## Matching a wanted volume per atom within crystals that contain silver

Which of these 8 crystals that contain silver comes to a volume per atom of 24.570 Å³, within 0.500 Å³? Each is calculated in turn with vdW-DF3-opt1 using Quantum ESPRESSO 7.5. The mean atomic mass of each candidate is already known and listed below.

```
candidate   structure  mean atomic mass (u)
Ag2AsPN4          I-4                    47
AlAgSe2         P-4m2                    73
MgAg2GeSe4        I-4                    79
AgAu2PSe4       I-42m                   106
NiAgSn         I4/mmm                    95
AlAg7           Fm-3m                    98
AgPN2           I-42d                    42
Li2AgPSe4       I-42m                    59
```

Among crystals that contain silver, a higher mean atomic mass has mostly gone with a larger volume per atom in earlier results, and the search uses this.

Starting with AlAg7, we obtain a volume per atom of 16.736 Å³.

This is too low, so a crystal with a higher mean atomic mass is next: AgAu2PSe4, with 106 u. It gives 24.523 Å³.

With a value this close to the target of 24.570 Å³, this crystal is the answer, found after two runs.